Controlling the volume per atom of Ti2TaWN4 (P3m1) by strain along [0001] under uniaxial stress

The question is at which strain along [0001] under uniaxial stress the volume per atom of Ti2TaWN4 (P3m1) reaches 9.963 Å³, within 0.006 Å³. Calculations with PBEsol in VASP 6.6.1 answer it. Calculations are available only at 0, +0.8, +1.6 and +2.4 %, so the answer must be chosen from these settings.

The first run, at 0 %, gives 9.927 Å³.

Because stretching a crystal usually gives it more volume, a value that is too low calls for a move to +0.8 %. That setting gives 9.965 Å³. This meets the target of 9.963 Å³ within the tolerance, and no further runs are needed.